Tuning the density of Si3N4 (P6_3/m) by pressure

This search looks for the pressure at which the density of Si3N4 (P6_3/m) hits 3.191 g/cm³ to within 0.008 g/cm³, using PET-OMat-S as implemented in UPET. Only 0, 3, 6 and 9 GPa are available as settings for a run.

Starting point: 3 GPa, which gives 3.175 g/cm³. Our last value was too low, and since pressure raises the density, we know where to look next. The run at 6 GPa gives 3.213 g/cm³. We stop here with no setting that works. The results for 3 GPa and 6 GPa lie on either side of 3.191 g/cm³, and these two settings are next to each other, so there is nothing in between to try. Neither is within the tolerance. The closest is 3 GPa, giving 3.175 g/cm³, and a straight line between the two results crosses the target at about 4.3 GPa.